Problem: which of 9 films that contain aluminium has an electron affinity of 2.971 eV, within 0.050 eV? The electron affinity is calculated for one candidate at a time with PBEsol in VASP. The band gap of each candidate is known from earlier calculations and is listed in the table below.

| candidate | crystal structure | film | band gap (eV) |
|---|---|---|---|
| InAlN2(110) | I-42d | 5.0 Å | 0.7 |
| Al2In3SbP4(010) | Cm | 6.2 Å | 0.5 |
| AlGa3In2As6(10-10) | P31m | 6.1 Å | 0.8 |
| Al2Ga2SbP2Cl3(100) | – | 10 Å, Sb at the surface | 1.3 |
| Al2GaIn2P5(11-20) | R3m | 4.0 Å | 1.9 |
| NbAlO4(010) | P2_12_12 | 4.9 Å | 2.6 |
| AlH3(100) | Pnnm | 8.1 Å | 2.4 |
| Al2SbAs(110) | – | 8 Å, Sb at the surface | 0.4 |
| AlGaAsN(11-20) | P3m1 | 3.6 Å | 2.2 |

Here we rely on earlier results for films that contain aluminium, in which a larger band gap mostly goes together with a smaller electron affinity.

1. For Al2SbAs(110), the first candidate, the result is 4.321 eV.
2. To bring the result down, the search picks a crystal with a larger band gap: AlH3(100) (2.4 eV). It gives 2.985 eV.

That result matches the target of 2.971 eV, and the search stops after two runs.